Looking through crystals that contain carbon for a suitable bulk modulus

Using UPET 0.3.1 with PET-MAD-S 1.6, the bulk modulus is calculated for one candidate at a time, to find which of 9 crystals that contain carbon has a value of 227 GPa, within 7 GPa.

The formation energy of each candidate is already known from earlier calculations and is listed in the table below.

```
candidate    structure  formation energy (eV/atom)
Si9GePb2C12       P3m1                      0.1587
ZrNbCN            P3m1                     −1.2374
GeSn4C            Imm2                      0.5080
TiNb5W2C4           Pm                     −0.5247
Zr3HfC3N          Amm2                     −1.3485
Ta3NbC4          Pm-3m                     −0.7243
Si6Ge5C           P31m                      0.0927
Ta2C         CdI2 type                     −0.7180
Nb5CN4            R-3m                     −1.0633
```

For crystals that contain carbon, previous calculations suggest that a higher formation energy usually goes together with a smaller value of the bulk modulus. The search made use of this trend.

1. The first candidate is Nb5CN4, and its bulk modulus comes out as 272 GPa.
2. This is too high, so the next candidate has a higher formation energy: Ta3NbC4, with −0.7243 eV/atom. It gives 252 GPa.
3. The result lies above the target, so TiNb5W2C4 is tried next, as its formation energy is higher (−0.5247 eV/atom). It gives 227 GPa.

With 227 GPa, TiNb5W2C4 is close enough to 227 GPa, and the search ends after three runs.